We want to find, among 10 crystals of three elements, one with a band gap of 1.971 eV, give or take 0.080 eV. I calculate the band gap with revPBE in Elk for one candidate after the other. Before these calculations, the structures had been relaxed with PBEsol. Here are the candidates with their mean atomic masses, which are known in advance:

| candidate | mean atomic mass (u) |
|---|---|
| ZrWC (P3m1) | 95.7 |
| AlCuO2 (R-3m) | 30.6 |
| In4Sb3P (P-43m) | 106.9 |
| ZrTeO4 (Cmmm) | 47.1 |
| CaMgS2 (R-3m) | 32.1 |
| KBiS2 (R-3m) | 78.0 |
| NaSnP (P6_3mc) | 57.6 |
| SrTiO3 (cubic perovskite) | 36.7 |
| Ru3W3P2 (Pm) | 114.6 |
| Zr2PC (P4/mmm) | 56.4 |

For crystals of three elements, earlier results suggest that the mean atomic mass and the band gap mostly move in opposite directions: a higher mean atomic mass tends to mean a smaller band gap. I chose the candidates with this in mind.

The first calculation, for KBiS2, gave 1.567 eV. The value is too low, so the next choice was NaSnP, whose mean atomic mass is lower at 57.6 u. It came out at 0.695 eV. Against the rule of thumb, NaSnP took the result further from the target. So the mean atomic mass is only part of the picture, and the search continues. Since the result is below the target, I moved to a lower mean atomic mass and took AlCuO2 (30.6 u), which gave 1.968 eV. That matches the target of 1.971 eV within the tolerance, so this is the crystal I was looking for. It took three runs to find it.